**Search for a target minimum direct gap among crystals that contain silicon**

The search looks among 9 crystals that contain silicon for one with a minimum direct gap of 6.5 eV, within 0.2 eV. Candidates are calculated one by one with revPBE in ABINIT. The crystal structures were relaxed beforehand with r2SCAN. The table lists the known mean atomic mass of every candidate.

| candidate | structure | mean atomic mass (u) |
|---|---|---|
| SiC | wurtzite | 20.0 |
| TiSiC2 | P3m1 | 25.0 |
| SiGeO4 | Imm2 | 27.5 |
| Si2GeO6 | C222 | 25.0 |
| ZrSiC2 | P6_3mc | 35.8 |
| Si2CO6 | C222 | 18.2 |
| Si2Ge | P3m1 | 42.9 |
| Si2GeC5 | Cm | 23.6 |
| SiC | zinc blende | 20.0 |

Earlier results for crystals that contain silicon show that those with a higher mean atomic mass mostly have a smaller minimum direct gap. This trend guided the choice of candidates.

The search starts with SiGeO4, which gives 4.4 eV. The target lies above this value, so SiC (wurtzite), at a lower mean atomic mass of 20.0 u, is calculated next: 4.0 eV. Contrary to the rule, SiC (wurtzite) leads away from the target. The mean atomic mass alone does not decide the outcome, and the search continues. With the value too low, the next candidate is Si2CO6, with a lower mean atomic mass (18.2 u). It yields 6.5 eV. This crystal satisfies the target, and no further candidates are needed.